Search among crystals with the rock-salt structure by cohesive energy

Calculations with Hartree-Fock in VASP, done for one candidate at a time, are used to find which of 11 crystals with the rock-salt structure has a cohesive energy of 3.661 eV/atom, within 0.090 eV/atom. Structural relaxation preceded the calculations and was done with AFQMC.

The following table lists the known mean atomic mass of every candidate.

| candidate | mean atomic mass (u) |
|---|---|
| MgSe | 52 |
| PbTe | 167 |
| MgS | 28 |
| PbS | 120 |
| BaO | 77 |
| CdS | 72 |
| SrO | 52 |
| BeO | 13 |
| MgO | 20 |
| CaO | 28 |
| MgTe | 76 |

Since earlier results for crystals with the rock-salt structure show a lower cohesive energy mostly where the mean atomic mass is higher, the candidates are chosen with this in mind.

1. The first candidate is PbS, with a cohesive energy of 1.701 eV/atom.
2. For MgS, chosen for its lower mean atomic mass of 28 u after a result that was too low, the calculation gives 2.760 eV/atom.
3. With the value below the target, BeO is tried next for its lower mean atomic mass of 13 u. The result is 4.086 eV/atom.
4. According to a straight line through the last two results, the target corresponds to a mean atomic mass near 18 u. MgO, whose mean atomic mass of 20 u is closest among those left, yields 3.621 eV/atom.

The target of 3.661 eV/atom is met within the tolerance by this crystal, and no further candidates are needed.